Calculations with PBE, carried out in VASP, are used to find the strain along [001] under uniaxial stress at which Ta2O5 (Cmmm) has a density of 7.458 g/cm³, to within 0.008 g/cm³. At settings other than -2.4, -1.6, -0.8 and 0 %, no runs could be done.

Starting at 0 %, one obtains 7.410 g/cm³. It is known that stretching a crystal usually lowers its density. With the current value too low, the search therefore moves to -1.6 %, where the result is 7.513 g/cm³. A straight line through the last two runs reaches the target at about -0.75 %. The nearest available setting is -0.8 %, which gives 7.462 g/cm³. This result is close enough to the target of 7.458 g/cm³, so the search stops here, after three runs in total.